We want to know at what biaxial strain in the (110) plane the volume per atom of SiGeSn2O8 (I-4) comes to 10.252 Å³, give or take 0.010 Å³. To find out, we run PBEsol in VASP. Calculations are limited to this set: -0.8, 0, +0.8 and +1.6 %.

Our starting point is 0 %, with a result of 10.086 Å³. A value that is too low has to be corrected, and because stretching a crystal usually gives it more volume, the correction means going to +1.6 %. That run gives 10.253 Å³. The result lies within the tolerance, which completes the search.